Calculations with PET-OMAD-S in UPET 0.3.1 were used to find the pressure at which Zn2Cu4GeSnSe8 (C2) has a density of 5.741 g/cm³, within 0.006 g/cm³. Runs can be performed at 0, 0.5, 1 and 1.5 GPa, and at no other setting.

The starting point was 0 GPa, which gave 5.698 g/cm³. So far the result is too low. It is known that pressure raises the density. The search therefore moves to 0.5 GPa. There the value is 5.741 g/cm³. This lies within the tolerance of the target value. No further runs are needed.